Take AlP (zinc blende). We change its biaxial strain in the (110) plane until the density is 2.341 g/cm³, within 0.005 g/cm³. The calculations are PBE, done in SIESTA 5.4.2. Nothing between the listed points is computed. The available settings are -3, -2, -1 and 0 %.

Start with 0 %. The value comes out at 2.276 g/cm³.
The value came out too low. What we know is that stretching a crystal usually lowers its density. So -1 % is the sensible next step. It gives 2.308 g/cm³.
From a straight line through the last two runs, the target sits at roughly -2.0 %. Running at -2 %, the closest option, gives 2.340 g/cm³.
This is close enough to 2.341 g/cm³. We are done, after three runs.